This search goes through 8 crystals with the rock-salt structure that contain tellurium to find a lattice parameter a of 6.1460 Å, within 0.0300 Å. One candidate is calculated at a time, using CHGNet 0.3.0 in the chgnet package. The table below gives the mean atomic mass of each candidate, known in advance.

```
candidate	mean atomic mass (u)
AsTe	101
SrTe	108
SnTe	123
PbTe	167
FeTe	92
CdTe	120
GeTe	100
CeTe	134
```

In crystals with the rock-salt structure that contain tellurium, as earlier results show, the lattice parameter a mostly rises with the mean atomic mass: a higher mean atomic mass goes with a larger lattice parameter a. This guides the search. The first candidate is AsTe. Its lattice parameter a comes out as 5.9280 Å. Too low. The search moves to a higher mean atomic mass and takes CdTe (120 u). Its result is 6.1391 Å. That settles it: this is the crystal that was looked for.